The question addressed here is at which biaxial strain in the (001) plane the volume per atom of CrP (Pnma) equals 12.31 Å³ to within 0.02 Å³. Calculations with PET-OMat-S in UPET are used to answer it. The available runs are restricted to the settings -0.75, 0, +0.75 and +1.5 %.

A first calculation at 0 % gives 12.19 Å³.

The last value was too low. Because stretching a crystal usually gives it more volume, the search continued at +1.5 %, where the value is 12.46 Å³.

The last two results, joined by a straight line, reach the target at roughly +0.67 %. At +0.75 %, the nearest available setting, the result is 12.32 Å³.

This lies within the tolerance, and the search is complete after three runs.